Which of the crystals of space group P-6m2 has the wanted longitudinal speed of sound

Among 12 crystals of space group P-6m2, we look for a longitudinal speed of sound of 6.625 km/s within 0.200 km/s. Candidates are run one after another, with PBEsol in the unnamed plane-wave code. The mean atomic mass of each candidate is already known:

\begin{tabular}{lr}
\hline
candidate & mean atomic mass (u) \\
\hline
Ta2MoN3 & 83.3 \\
HfTaAlC & 99.6 \\
Lu2GaInO6 & 63.0 \\
YGaIn2O6 & 48.4 \\
Sr2NiCuSb2 & 90.2 \\
ZrNb2MoN4 & 53.6 \\
GaAg2Au & 120.6 \\
Nb4MoC2N3 & 53.4 \\
TiTaCo6 & 72.8 \\
Y2GaInO6 & 45.8 \\
TaCo6W & 89.8 \\
CrMo3N4 & 49.5 \\
\hline
\end{tabular}

Earlier results for crystals of space group P-6m2 show that a higher mean atomic mass mostly goes with a lower longitudinal speed of sound. This guides the choice. The first candidate is YGaIn2O6. Its longitudinal speed of sound comes out as 5.976 km/s. Too low. Next is Y2GaInO6, whose mean atomic mass is lower, at 45.8 u. The result is 6.561 km/s. The result meets the target of 6.625 km/s, so this is our crystal.